# Finding the biaxial strain in the (001) plane at which Y2ScInN4 (P2/m) reaches a set minimum direct gap

For Y2ScInN4 (P2/m), the biaxial strain in the (001) plane is sought that brings the minimum direct gap to 0.726 eV, within 0.005 eV, using PBE calculations in FLEUR MaX-R8.1. Before these calculations, all structures had been relaxed with PBEsol. The accessible settings are limited to -2.4, -1.6, -0.8 and 0 %.

The first run, at -0.8 %, gives 0.762 eV. Above the target, and with one run the way to go is unclear. The run at -1.6 % gives 0.725 eV. This meets the target: at -1.6 %, the value is 0.725 eV, after two runs. Exactly 0.726 eV would follow at about -1.578 %, by interpolation between the runs.